Of 11 crystals that contain tin, one was sought with a formation energy of -0.921 eV/atom, within 0.090 eV/atom. The formation energy was calculated candidate by candidate, using PBEsol in VASP.

The table gives the known mean atomic mass of every candidate.

\begin{tabular}{lrr}
\hline
candidate & structure & mean atomic mass (u) \\
\hline
Si2Sn3 & R3m & 82 \\
MgSnS2 & Pmm2 & 52 \\
SnSiO4 & P4\_122 & 35 \\
GaSn & wurtzite & 94 \\
SnPb2C & P-4m2 & 136 \\
Ge2SnPb & R3m & 118 \\
InAg2Sn & P2\_1/m & 112 \\
ZrSnPb2O6 & P4mm & 72 \\
Zn3Sn2As2O2 & I4/mmm & 68 \\
SiGe4Sn5 & R3m & 91 \\
AgSn & NiAs type & 113 \\
\hline
\end{tabular}

Guide for the choice: in earlier results for crystals that contain tin, those with a higher mean atomic mass mostly also had a higher formation energy.

First candidate: SiGe4Sn5. Its formation energy came out as 0.078 eV/atom. Since the value was too high, the next candidate needed a lower mean atomic mass. MgSnS2, at 52 u, was run and gave -0.899 eV/atom. The value fell within the tolerance, so the search ended with this crystal.